The aim is to find the biaxial strain in the (001) plane at which the strain normal to the plane of Sr2NbRuO6 (I4/m) reaches −0.43 %, to within 0.10 %. The strain normal to the plane is calculated with PBEsol in the unnamed plane-wave code. Calculations are available only at the following settings: -1.5, -0.75, +0.75 and +1.5 %.

Starting at −0.75 %, the result is 0.51 %. As the result to date is too high, and because a crystal that is stretched in a plane usually gets thinner across it, the search moves to +0.75 %. This gives −0.48 %. That is close enough to −0.43 %, and no further runs are made. In total two runs were needed. By interpolation, the value would be exactly −0.43 % at about +0.674 %.